# Tuning the pressure to reach a chosen lattice parameter a for Na2S (P6_3/mmc)

For Na2S (P6_3/mmc), the question was which pressure would bring the lattice parameter a to 4.625 Å, within 0.008 Å. Runs with CHGNet 0.3.0 in the chgnet package were made to settle it. Only 0, 2, 4 and 8 GPa were open to calculation, so the answer had to be chosen from among these values.

Starting at 0 GPa, we found 4.713 Å.

The result so far was too high. Since pressure usually shortens the lattice parameters, the next run used 4 GPa, which gave 4.625 Å. This was within the tolerance of the target, and the search ended after two runs.